Determination of the biaxial strain in the (001) plane that sets the density of VSn2Se4S2 (Cm)

This search looks for the biaxial strain in the (001) plane that gives VSn2Se4S2 (Cm) a density of 5.46 g/cm³, allowing 0.01 g/cm³. All runs are done in VASP with PBE+D3(BJ). The available settings are restricted to 0, +0.75, +1.5 and +2.25 %.

The first run, at 0 %, gives 5.49 g/cm³. So far the result is too high. It is known that stretching a crystal usually lowers its density. The next setting is therefore +0.75 %, and it yields 5.46 g/cm³. The result matches 5.46 g/cm³ within the tolerance. The search ends here.